We search 12 crystals of space group P3m1 that contain sulfur for one with a band gap of 0.318 eV to within 0.060 eV, computing each candidate in turn with LDA in Elk. These calculations start from structures relaxed with PBEsol.

For all candidates, the mean atomic mass is available beforehand:

| candidate | mean atomic mass (u) |
|---|---|
| Pb3TeSeS | 143 |
| ZnCdSeS | 72 |
| ZnHgS2 | 83 |
| Hg2SeS | 128 |
| Cd3PbSeS3 | 90 |
| Cd3HgSeS3 | 89 |
| Cd5HgSe4S2 | 95 |
| MgCd2S3 | 58 |
| Mg3HgSe2S2 | 62 |
| MgCdSeS | 62 |
| AlAgS2 | 50 |
| Ge2SnS3 | 60 |

The choice of the next candidate follows a trend seen in earlier results for crystals of space group P3m1 that contain sulfur: a higher mean atomic mass mostly accompanies a smaller band gap.

First, Cd5HgSe4S2 is calculated, yielding 0.000 eV. Too low: the next candidate needs a lower mean atomic mass. ZnCdSeS, at 72 u, yields 0.977 eV. Linear estimation gives a mean atomic mass of about 88 u for the target. Among the candidates left, Cd3HgSeS3 lies nearest at 89 u, and its result is 0.150 eV. A linear estimate from the last two results places the target near a mean atomic mass of 86 u. The closest remaining candidate, ZnHgS2 at 83 u, yields 0.267 eV. This crystal meets the target of 0.318 eV within the tolerance, so the search stops here.